Here the target is a mean nearest-neighbour distance of 2.431 Å for MgZn5Te2S4 (P3m1), within 0.001 Å, and the quantity we vary is the biaxial strain in the (0001) plane. Calculations are done with PBEsol in SIESTA. Keep in mind that calculations are available only at 0, +1.5, +3 and +4.5 %, so the answer has to be one of these settings.

The first run, at +1.5 %, gives 2.421 Å. So far the result is too low. Recall that stretching a crystal usually moves its atoms apart. Following that, we try +4.5 % next and obtain 2.431 Å. The target is met within the tolerance, and the search is complete.